Goal: find the biaxial strain in its plane that gives GaSe (single layer) a band gap of 2.435 eV, to within 0.040 eV. Method: r2SCAN in VASP 6.6.1. Runs are possible only at -2, -1, 0, +1 and +2 %.

The first run is at -2 %. It gives 2.833 eV. The first run used the setting at one end of the range, and its value came out too high. Only settings on one side remain, so -1 % is next. It gives 2.716 eV. The last two runs define a straight line. It meets the target at roughly +1.4 %. At +1 %, the nearest setting, we get 2.206 eV. From the last two runs, a linear estimate gives about +0.1 %. The closest setting we can use is 0 %. This gives 2.454 eV. This is within the tolerance. The search ends after four runs.

All runs so far are collected in the table below, in order.

| strain (%) | band gap (eV) |
|---|---|
| -2 | 2.833 |
| -1 | 2.716 |
| 1 | 2.206 |
| 0 | 2.454 |